A search over the shear strain between [11-20] and [0001] for a target mean nearest-neighbour distance in Ba2N (R-3m)

The aim is a mean nearest-neighbour distance of 2.7724 Å for Ba2N (R-3m), within 0.0005 Å, by changing the shear strain between [11-20] and [0001]. Each setting was calculated with revPBE, using SIESTA. One thing to be aware of is that the setting cannot be varied freely. Runs are possible at 0, +2.25, +4.5 and +6.75 % and at no other values.

At 0 %, the starting point, the result is 2.7826 Å. Starting at an extreme setting has a useful consequence here: the value was too high, so every remaining candidate lies on the same side. The next run used +4.5 % and returned 2.7750 Å.

Drawing a straight line through the last two results puts the target at roughly +6.0 %. The closest setting I could use is +6.75 %, and it gives 2.7723 Å. That is close enough to 2.7724 Å, so no further runs were needed.